# Tuning the density of W4SeS7 (P3m1) by biaxial strain in the (0001) plane

For W4SeS7 (P3m1), the biaxial strain in the (0001) plane is sought at which the density equals 8.22 g/cm³ to within 0.02 g/cm³. The calculations employ GFN1-xTB and were run in tblite. It should be noted that results can be obtained only at 0, +0.8, +1.6 and +2.4 %.

The initial run was made at 0 % and produced 8.33 g/cm³. The value obtained so far is too high. Since stretching a crystal usually lowers its density, the next run was made at +1.6 %, which gives 8.11 g/cm³. A straight line through the last two runs reaches the target at about +0.80 %. The nearest available setting is +0.8 %, which gave 8.22 g/cm³. This lies within the tolerance of the target, and the search is concluded after three runs.

The following table records each of these runs in the sequence in which it was performed.

```json
[
  {"strain (%)": 0, "density (g/cm³)": 8.33},
  {"strain (%)": 1.6, "density (g/cm³)": 8.11},
  {"strain (%)": 0.8, "density (g/cm³)": 8.22}
]
```